# Band gap of AlN (P4_2/mnm) as a function of pressure

For AlN (P4_2/mnm), the pressure is varied until the band gap is within 0.02 eV of 4.06 eV. All runs use PBE in the unnamed plane-wave code. Runs exist for -2, -1, 0, 0.3, 0.7, 1.5, 3, 5, 7.5 and 10 GPa only. Other settings are not covered.

Starting value: 3.73 eV at 0 GPa. The result is too low. A second point at 0.3 GPa is needed to establish the direction. It gives 3.74 eV.

A straight line through the last two runs reaches the target at about 9.90 GPa. The nearest available setting is 10 GPa, which gives 4.05 eV. This value meets the target within the tolerance, and the search is finished after three runs.